We search for the biaxial strain in the (001) plane that brings the mean nearest-neighbour distance of SnSiO4 (Cmmm) to 1.840 Å, with a tolerance of 0.001 Å. Each run uses PBE+D3(BJ) in CP2K 2026.2. The calculations can be set up for the following settings and no others: -3, -2, -1 and 0 %.

At -2 %, the first calculation yields 1.832 Å. It is known that stretching a crystal usually moves its atoms apart. The value so far is too low, so the next run uses -1 %, with a result of 1.840 Å. This falls within the tolerance. The search is complete after two runs.